Adjusting the volume per atom of LiC (Immm) by biaxial strain in the (001) plane

For LiC (Immm), the task is to locate the biaxial strain in the (001) plane that gives a volume per atom of 11.205 Å³, with a tolerance of 0.050 Å³. The runs are done with PBEsol in VASP 6.6.1. We cannot choose the setting freely, because runs are possible only at -2.4, -1.2, 0, +1.2 and +2.4 %.

We start at 0 % and obtain 11.394 Å³. As stretching a crystal usually gives it more volume, and the present value is too high, the search moves towards -1.2 %. With this setting we obtain 11.172 Å³. This is within the tolerance of the target, so the search ends here. By interpolation between the runs, exactly 11.205 Å³ corresponds to about -1.02 %.